I searched for the strain along [111] under uniaxial stress at which the lattice thermal conductivity at 300 K of Li2Te (antifluorite) is 8.67 W/(m K), give or take 0.07 W/(m K), using PBEsol in Quantum ESPRESSO. Keep in mind that the calculations can only be done at -1.2, 0, +1.2 and +2.4 %.

I started at +1.2 %, which gave 7.92 W/(m K).

Since the value was too low and a single run gives no direction, I tried 0 % next and got 8.48 W/(m K).

The step was in the right direction but too short, so the next run was at −1.2 %, giving 8.66 W/(m K).

That was close enough, so the search ended after three runs.